**K3AuO (Pm-3m): pressure required for a specified minimum direct gap**

The minimum direct gap of K3AuO (Pm-3m) depends on the pressure, and GLLB-SC runs in GPAW 26.7.0 are used to find where it reaches 2.89 eV, within 0.02 eV. These calculations start from structures relaxed with another method, r2SCAN. Only the settings 0, 1.5, 3 and 4.5 GPa are supported for runs.

The first run, at 0 GPa, gives 3.03 eV. With the first run at an end of the range and its value too high, only one direction is left to explore. The workflow continues with 3 GPa: 2.80 eV.

A straight line through the last two runs reaches the target at about 1.8 GPa. The nearest available setting is 1.5 GPa, which gives 2.90 eV. With this result inside the tolerance, the workflow finishes after three runs.